Tuning the volume per atom of V2Se5 (I4/mmm) through the pressure

The aim is to find the pressure that brings the volume per atom of V2Se5 (I4/mmm) to 27.50 Å³ within 2.00 Å³. We calculate this with PBEsol in VASP. We compute this quantity only at 0, 2, 4 and 6 GPa.

A first calculation at 4 GPa gives 30.48 Å³.

With the current value too high, we turn to 6 GPa, because pressure lowers the volume per atom. This run yields 22.95 Å³. The search ends without a match. Setting 4 GPa gives the closest result, 30.48 Å³, while the target of 27.50 Å³ falls between the values for 4 GPa and 6 GPa. Interpolating linearly, we estimate that the target corresponds to about 4.8 GPa.